Searching crystals that contain palladium for a given density

Which of these 12 crystals that contain palladium reaches a density of 10.1 g/cm³, within 0.1 g/cm³? We find out by running SevenNet-0 in SevenNet on one candidate after another. Here are the candidates with their known mean atomic mass:

\begin{tabular}{lrr}
\hline
candidate & structure & mean atomic mass (u) \\
\hline
CuAg6Pd5Sn4 & Fmm2 & 107 \\
CoNiPd2Si2Ge2 & Pm & 66 \\
Ni3PdSiGe3 & Pm & 66 \\
Ti2TaPd3Si3 & Amm2 & 76 \\
Pd2Si & antifluorite & 80 \\
In2CuAg4Pd & Pmm2 & 104 \\
Co4PdPt2Ir & P2/c & 116 \\
Co2PdSi6 & I4/mmm & 44 \\
Pd4SiGe & Pmn2\_1 & 88 \\
NiPdGe & P-62m & 79 \\
Cu2AgPd & P4/mmm & 85 \\
Co2NiPdSi3Ge & Pm & 55 \\
\hline
\end{tabular}

Earlier results give a guide for crystals that contain palladium: when the mean atomic mass is higher, the density is mostly higher as well. Our first calculation, for Cu2AgPd, gives 9.9 g/cm³. Below the target, so we choose Pd4SiGe, whose mean atomic mass of 88 u is higher, and obtain 9.7 g/cm³. Contrary to the tendency, the result for Pd4SiGe moves away from the target. Other factors besides the mean atomic mass matter, and we go on. Since the result is below the target, we pick In2CuAg4Pd, with a higher mean atomic mass of 104 u. Result: 9.7 g/cm³. Since the result is below the target, we pick CuAg6Pd5Sn4, with a higher mean atomic mass of 107 u. Result: 10.1 g/cm³. This is the crystal we were looking for, found after four runs.